Screening crystals of three elements for a wanted density

Among 8 crystals of three elements, which one has a density of 9.3 g/cm³, within 0.2 g/cm³? We calculate the density one candidate at a time with PET-MAD-S 1.6 in UPET.

For every candidate the mean atomic mass is already known, and here it is:

| candidate | structure | mean atomic mass (u) |
|---|---|---|
| MgZnS2 | P4/mmm | 38.5 |
| ZrNbC2 | R-3m | 52.0 |
| Zr3Al3C5 | P6_3/mmc | 37.7 |
| Pd2SiGe | P4/mmm | 78.4 |
| LaMgHg2 | Heusler | 141.1 |
| KAsTe2 | P4/mbm | 92.3 |
| CaLa3Sn2 | P-3m1 | 115.7 |
| Al4AsN3 | R3m | 28.1 |

Earlier results for crystals of three elements show that a higher mean atomic mass mostly goes with a higher density, and we use that to pick the next candidate.

1. First up is CaLa3Sn2, which gives 6.1 g/cm³.
2. The value is too low. The next choice is therefore LaMgHg2, which has a higher mean atomic mass of 141.1 u, and its result is 9.3 g/cm³.

So this is the crystal we were looking for.